At which biaxial strain in the (0001) plane does the density of Sc2AlInO6 (R3) come to 4.883 g/cm³? We accept results within 0.004 g/cm³. The calculations use PET-OMAD-S in UPET. The runs are limited to 0, +0.5, +1 and +1.5 %.

At 0 %, the first run gives 4.962 g/cm³. The value so far is too high. We know that stretching a crystal usually lowers its density. So the next run used +0.5 %. It gave 4.934 g/cm³. We draw a straight line through the last two results. It meets the target at about +1.41 %. So we run at +1.5 %, the closest available setting, and get 4.881 g/cm³. That is close enough to the target of 4.883 g/cm³. The search stops here.